**Search among crystals that contain platinum for a target net spin moment per atom**

The net spin moment per atom of 11 crystals that contain platinum is calculated one candidate at a time, with vdW-DF2 in SIESTA 5.4.2, until one reaches 1.744 μB within 0.020 μB. The crystal structures had been relaxed with PBEsol before these calculations. Earlier calculations provide the density of states near the Fermi level listed below for each candidate.

| candidate | DOS within 0.2 eV of the Fermi level (states/eV per atom) |
|---|---|
| MnFe2Ni5Pt2 (P4mm) | 1.18 |
| MnFe2Pd5Pt2 (P4mm) | 0.94 |
| MnFeNiPt (Pmmm) | 1.18 |
| MnFe2Co5Pt2 (P4mm) | 0.90 |
| Fe3CoNiPt (Pm) | 0.75 |
| MnCoNiPt (Pmmm) | 1.23 |
| Fe3NiCuPt (Pm) | 0.81 |
| MnPt7 (Cmmm) | 1.18 |
| MnNiPdPt (Pmmm) | 0.88 |
| MnFe3NiPt (Pm) | 1.17 |
| MnFe2NiPt2 (P4/mmm) | 0.80 |

Among crystals that contain platinum, those with a higher density of states near the Fermi level have mostly had a smaller net spin moment per atom in earlier results, and the search uses this. Starting with MnFe2Ni5Pt2 gives a net spin moment per atom of 1.217 μB. The value falls short of the target, so the next candidate has a lower density of states near the Fermi level. MnFe2Co5Pt2, at 0.90 states/eV per atom, gives 1.704 μB. Drawing a straight line through the two most recent results points to a density of states near the Fermi level of roughly 0.88 states/eV per atom. Among the candidates left, MnNiPdPt lies closest, at 0.88 states/eV per atom, and its calculation returned 1.171 μB. The result for MnNiPdPt moved away from the target, against the rule of thumb, so density of states near the Fermi level is not all that counts. Since the result is too low, the next candidate should have a lower density of states near the Fermi level. Fe3CoNiPt, at 0.75 states/eV per atom, gives 1.768 μB. Following a linear estimate, the target should lie at a density of states near the Fermi level of about 0.76 states/eV per atom. No remaining crystal is closer to this than MnFe2NiPt2, at 0.80 states/eV per atom. Its result is 1.756 μB. This meets the target within the tolerance, so the search ends here with this crystal.